Calculations with PBEsol in VASP 6.6.1 serve to determine the strain along [1-100] under uniaxial stress at which Ni4Bi3Sb (P-6m2) reaches a uniaxial stress of 2.7 GPa, within 0.3 GPa. Calculations can be carried out only at the following settings: -3, -1.5, +1.5 and +3 %.

Starting at -3 %, the result is -3.0 GPa. Because more stretching needs more tensile stress, a value that is too low indicates which side to search next. The choice is +1.5 %, giving 1.5 GPa. The last two runs, joined by a straight line, put the target near +2.7 %. +3 % is the closest available setting and gives 2.9 GPa. The target of 2.7 GPa is met at +3 %, with 2.9 GPa, after three runs.